## Dependence of the bulk modulus of HfN (rock salt) on share of N replaced by C

To locate the share of N replaced by C that brings the bulk modulus of HfN (rock salt) to 256 GPa (tolerance 2 GPa), we carried out a series of r2SCAN calculations with the unnamed plane-wave code. Calculations are available only at the following settings: 0, 25, 50, 75 and 100 %.

We began at 25 %, which yields 275 GPa. The result is too high. Because one run does not reveal the trend, a further calculation at 75 % was carried out, giving 257 GPa. The result is within the tolerance, so no further runs were required.